Among 12 crystals of three elements, we look for a transverse speed of sound of 2.025 km/s within 0.100 km/s, computing each candidate with PET-MAD-S 1.6 in UPET 0.3.1.

Before the search starts, we list the mean nearest-neighbour distance of each candidate from earlier calculations.

| candidate | structure | mean nearest-neighbour distance (Å) |
|---|---|---|
| CuAg5Sn6 | R-3 | 2.728 |
| V2GaC | R-3m | 2.187 |
| TiMoN2 | R3m | 1.948 |
| GaAg2Sn | P-6m2 | 2.841 |
| Sn3PbF8 | Pm-3m | 2.524 |
| SnPb4Te5 | I4/mmm | 3.239 |
| MgHfSi | P6_3/mmc | 2.722 |
| LiIn2Ir | Heusler | 2.804 |
| GaIn2S3 | Immm | 2.732 |
| Ga2TeS2 | I4_1md | 2.352 |
| W2MoO9 | Cmmm | 1.896 |
| Al6Cu2Ru | P-3m1 | 2.501 |

Among crystals of three elements, a larger mean nearest-neighbour distance has mostly gone together with a lower transverse speed of sound in earlier results, and the search makes use of this.

1. We begin with W2MoO9 and find 4.434 km/s.
2. To lower the result, we pick GaIn2S3, whose mean nearest-neighbour distance is larger at 2.732 Å. The calculation gives 2.277 km/s.
3. From a linear estimate through the last two points, the target lies at a mean nearest-neighbour distance of about 2.830 Å. GaAg2Sn, at 2.841 Å, comes closest and returns 0.933 km/s.
4. This is too low, so we take a crystal with a smaller mean nearest-neighbour distance next: LiIn2Ir, whose mean nearest-neighbour distance is 2.804 Å. It gives 2.013 km/s.

This crystal is the one the search looks for, and the search ends after four runs.